Crystals that contain titanium: search by formation energy

Among 10 crystals that contain titanium, a crystal is sought whose formation energy is -1.84 eV/atom ± 0.10 eV/atom. Candidates are calculated one by one with PBE in VASP.

Earlier calculations give the following values of mean nearest-neighbour distance for the candidates.

| candidate | mean nearest-neighbour distance (Å) |
|---|---|
| Ba4Ti3SnO12 (R3m) | 2.11 |
| ZrTiCu2 (Pmma) | 2.60 |
| HfTi2PbO6 (R32) | 2.03 |
| ZrHf6TiN8 (Fm-3m) | 2.24 |
| Ti2SiPb (Pmn2_1) | 2.60 |
| Ti2AlSb (Pmmm) | 2.85 |
| TiRuGe2O8 (Imm2) | 1.92 |
| Ti4Ni2PdPtSi4 (Pm) | 2.44 |
| Ti2RhRu (P4/mmm) | 2.68 |
| LiLaZrTiO6 (P2/m) | 2.10 |

Earlier results for crystals that contain titanium show that those with a larger mean nearest-neighbour distance mostly have a higher formation energy. This guides the choice of the next candidate.

Ti2RhRu is calculated first. Its formation energy is -0.72 eV/atom. The value is above the target, which calls for a smaller mean nearest-neighbour distance. ZrHf6TiN8, at 2.24 Å, gives -1.75 eV/atom. With this result the crystal matches the target of -1.84 eV/atom within the tolerance, and the search stops.